This section searches for the pressure that brings the mean nearest-neighbour distance of Ni4Si3Ge (P2_1) to 2.2810 Å, to within 0.0010 Å, using MACE-MPA-0 calculations in MACE. Only the settings 0, 2, 4, 6 and 8 GPa are available for runs.

The first run, at 0 GPa, gives 2.2990 Å. It is known that pressure usually brings the atoms closer together. As the value obtained so far is too high, the search moves to 2 GPa, and the result there is 2.2924 Å. A linear estimate from the last two results places the target near 5.5 GPa, so the next run is at 6 GPa, the closest setting. It gives 2.2809 Å. This is close enough to the target to fall within the tolerance, and the search finishes with three runs.